# Identification among crystals that contain chromium of a crystal with a given mean nearest-neighbour distance

Which of 14 crystals that contain chromium has a mean nearest-neighbour distance of 2.1294 Å, to within 0.0300 Å? Candidates are calculated one after another with PBE in the unnamed code. The table below gives the known mean atomic mass for every candidate.

| candidate | structure | mean atomic mass (u) |
|---|---|---|
| CrN | WC type | 33 |
| CrAlCuSb | P2_1 | 66 |
| NbCrC2 | P-6m2 | 42 |
| Zr2TiCrN4 | P2/m | 42 |
| Cr2CoAuO4 | C2/m | 53 |
| NbCr2CN2 | P3m1 | 39 |
| ZrCrSiN3 | P3m1 | 36 |
| NbCr3C4 | Pmmm | 37 |
| Cr3MoO8 | Pm | 32 |
| CrCuAs | P-62m | 63 |
| CrCoAs | P-62m | 62 |
| MnCrCd2Pt2 | R3m | 120 |
| ZrCrMoN3 | P3m1 | 47 |
| MnCrO4 | Cmmm | 28 |

Among crystals that contain chromium, earlier results indicate that a higher mean atomic mass mostly goes with a larger mean nearest-neighbour distance. The choice of candidates follows this trend. The first candidate is NbCr2CN2, whose mean nearest-neighbour distance comes out as 2.0730 Å. With the value too low, NbCrC2 is chosen next for its higher mean atomic mass of 42 u. The calculation returns 2.1194 Å. This crystal therefore meets the target of 2.1294 Å within the tolerance and is the one sought.